Target volume per atom for Al2PN (P3m1): search over biaxial strain in the (10-10) plane

Calculations with PBE in Quantum ESPRESSO 7.5 are used to determine the biaxial strain in the (10-10) plane at which the volume per atom of Al2PN (P3m1) equals 14.845 Å³, within 0.020 Å³. Calculations are available only at the following settings: -2.25, -1.5, -0.75 and 0 %.

Run 1 is made at 0 % and gives 15.271 Å³. It is known that stretching a crystal usually gives it more volume. As the value was too high, the search moved to -1.5 %, and the result was 14.975 Å³. A linear estimate based on the last two runs points to about -2.16 %, and the nearest available setting, -2.25 %, yields 14.834 Å³. This lies within the tolerance of the target value, and the search ends here.